## Finding the strain along [001] under uniaxial stress at which ZrO2 (P4_2/nmc) reaches a target band gap

At which strain along [001] under uniaxial stress the band gap of ZrO2 (P4_2/nmc) comes to 3.74 eV, within 0.02 eV, is settled here by calculations with PBEsol in SIESTA. Only the settings -3, -1.5, 0, +1.5 and +3 % were available for the runs.

A first run is made at 0 % and gives 3.90 eV.

One run does not reveal in which direction a lower value lies, so a second run is made at +1.5 %. The result is 3.95 eV.

Drawing a straight line through the last two results puts the target at about -4.8 %, so the next run is at -3 %, the nearest setting available. It gives 3.55 eV.

The last two runs, joined by a straight line, place the target at about -0.9 %. At -1.5 %, the nearest setting to that, the result is 3.74 eV.

Since this result is close enough to the target of 3.74 eV, the search ends.